Goal: find the biaxial strain in the (111) plane at which MnCo2Si (Heusler) has a volume per atom of 10.738 Å³, give or take 0.030 Å³. Method: r2SCAN in the unnamed plane-wave code. The settings we could run are -2, -1, 0, +1 and +2 %. Nothing in between was computed.

Run 1 at +1 % comes out at 11.044 Å³.

Stretching a crystal usually gives it more volume. Given that the value is too high, −1 % is the sensible next setting, and it gives 10.727 Å³.

That is within the tolerance, so the search stops here.

For exactly 10.738 Å³, interpolation between the runs gives roughly −0.93 %.